Our task is to find, among 15 crystals of space group I-42d, a crystal whose band gap equals 4.8 eV within 0.2 eV. Calculations with HSE06@PBE in GPAW 26.7.0 are carried out for one candidate at a time. The geometries were not optimized anew: they had been relaxed beforehand with PBE. Each candidate's mean atomic mass is known already, and the table below lists it.

```
candidate  mean atomic mass (u)
AgBO2                      37.7
InAlN2                     42.5
HfSe2                     112.1
AlAgSe2                    73.2
MgSiN2                     20.1
ZnCl2                      45.4
AuBS2                      68.0
MgCdTe2                    98.0
SiS2                       30.7
RbPH2O4                    22.8
LiAgF2                     38.2
BeSnP2                     47.4
MgSiAs2                    50.6
CdGeP2                     61.7
SiGe2Sn                    73.0
```

The choice is guided by a tendency seen in earlier results for crystals of space group I-42d: a higher mean atomic mass mostly goes with a smaller band gap.

1. Starting with HfSe2, we obtain 2.9 eV.
2. This is too low, so a crystal with a lower mean atomic mass is taken next: SiGe2Sn, with a mean atomic mass of 73.0 u. It gives 0.7 eV.
3. The rule of thumb fails for SiGe2Sn, whose result lies further from the target. Other factors besides the mean atomic mass must play a part. We continue the search. Since the value is too low, the next candidate should have a lower mean atomic mass. We choose MgSiN2 (20.1 u), which gives 4.8 eV.

This meets the requirement, and the search is complete after three runs.